Which of 9 crystals that contain yttrium has an elastic constant C13 of 79.9 GPa, within 2.0 GPa? To answer this, the elastic constant C13 is calculated for one candidate at a time with PET-OMat-S in UPET.

Previous calculations give the mean nearest-neighbour distance for each of the candidates. These values are set out in the table that follows.

```
candidate,structure,mean nearest-neighbour distance (Å)
CsYZr2O6,P4/mmm,2.2293
YAl2GaN4,P3m1,1.9624
Y3Al2GaN6,P3m1,2.0248
YAlP2,P3m1,2.4653
YAl4BN6,P3m1,1.8499
Y2NiSi3,P-6m2,2.5536
Y3Sc2GaN6,P3m1,2.3208
Y3AlInN5,R3m,2.3393
YSc7N8,P4/mmm,2.2384
```

Among crystals that contain yttrium, a larger mean nearest-neighbour distance has mostly gone with a lower elastic constant C13 in earlier results, and the choice of candidates is guided by this. The search starts with YSc7N8, which gives 96.6 GPa. Since the result exceeds the target, YAlP2 is chosen next for its larger mean nearest-neighbour distance of 2.4653 Å. Its value is 48.9 GPa. A straight line through the last two results puts the target at a mean nearest-neighbour distance of about 2.3178 Å. Of the candidates left, Y3Sc2GaN6 comes closest (2.3208 Å), and it gives 80.5 GPa. This crystal matches the target within the tolerance and is the one sought.